Calculations with r2SCAN in GPAW 26.7.0 serve to find the pressure at which the lattice parameter a of AlCo (CsCl type) equals 2.8138 Å within 0.0020 Å. Calculations are available only at 0, 3, 6 and 9 GPa.

The initial run at 0 GPa yields 2.8287 Å.
Since pressure usually shortens the lattice parameters and the present value is too high, 3 GPa is the natural next setting. It yields 2.8151 Å.
With this value inside the tolerance, no further runs are needed.